Search log for B4AsP2N (Amm2): which pressure gives a lattice parameter a of 3.0409 Å, with a tolerance of 0.0030 Å? Each point is an AM05 calculation in VASP. Only 0, 4, 8 and 12 GPa are available as settings for the runs.

A first run is made at 0 GPa and gives 3.1099 Å.
Current result is too high, and pressure usually shortens the lattice parameters. That points to 8 GPa, which comes out at 3.0619 Å.
Drawing a straight line through the two latest results puts the target at about 11.5 GPa, so 12 GPa is used as the nearest available setting. Result: 3.0407 Å.
This meets the tolerance. Search finished.